Using UPET and PET-OMAD-S, a series of runs was performed on GaP (zinc blende) to locate the share of P replaced by As at which its density equals 4.747 g/cm³ within 0.060 g/cm³. The setting may take the values 0, 25, 50, 75 and 100 % and no others.

The first run, at 0 %, gives 4.158 g/cm³. With the first run at the outermost setting and its value too low, only settings on the opposite side are left to consider. The next run, at 25 %, gives 4.474 g/cm³. A linear estimate from the last two results places the target near 47 %, so the next run is made at 50 %, yielding 4.766 g/cm³. This agrees with the target of 4.747 g/cm³ within the tolerance, and the search ends after three runs.